## Search over pressure for the wanted minimum direct gap of ScAlGaInO6 (Cm)

This part of the work searches over pressure for ScAlGaInO6 (Cm) until its minimum direct gap matches 5.03 eV to within 0.02 eV, using mBJ calculations in VASP. Before these calculations, we relaxed all structures with PBE. Only 0, 2.5, 5 and 7.5 GPa are open to us as settings for the runs.

We started at 0 GPa and got 4.71 eV. A value that is too low from the very end of the range narrows things down to one side. Our next run therefore used 2.5 GPa, and it returned 4.85 eV.

From the last two points, a straight line hits the target at roughly 5.7 GPa. The closest setting on offer is 5 GPa, with a result of 4.95 eV. Following a straight line through the last two runs, the target should be near 7.0 GPa. At 7.5 GPa, the nearest setting available, we get 5.03 eV. This is close enough to the target of 5.03 eV, and we stop after four runs.